We want the share of As replaced by P at which Ga3SbAs2 (Imm2) has a mean nearest-neighbour distance of 2.49 Å. A tolerance of 0.01 Å is allowed. The runs use PBEsol+D3 in SIESTA. Runs are possible only at 0, 25, 50, 75 and 100 %.

First run: 50 %. Result: 2.42 Å.

Too low. With one point the direction is unclear. A second run at 0 % gives 2.48 Å. This meets the target of 2.49 Å. The search took two runs.